For ZrN (NiAs type), we search for the strain along [0001] under uniaxial stress that yields a mean nearest-neighbour distance of 2.3369 Å, allowing a deviation of 0.0005 Å. Each trial is a calculation with SevenNet-0 in SevenNet. In answering it, we can draw only on calculations at -1, -0.5, 0, +0.5 and +1 %, the settings at which runs are possible.

The first run, at 0 %, gives 2.3392 Å.

The result up to this point is too high. It is known that stretching a crystal usually moves its atoms apart, so the setting has to be shifted accordingly, and with -0.5 % the calculation gives 2.3369 Å. With this result inside the tolerance, the search stops, having taken two runs in total.